For NaMnBi (P4/nmm), the biaxial strain in the (110) plane giving an in-plane stress of 0.713 GPa within 0.080 GPa is located by calculations with PBE in GPAW. Calculations are available only at the following settings: -1.5, -0.75, +0.75 and +1.5 %.

The first run, at -0.75 %, gives -0.409 GPa.

It is known that more stretching needs more tensile stress. As the value was too low, the search moved to +0.75 %, and the result was 0.371 GPa.

From a straight line through the two latest runs, the target lies at about +1.41 %. The nearest setting available is +1.5 %. It gives 0.710 GPa.

This meets the target within the tolerance. In total, three runs were needed.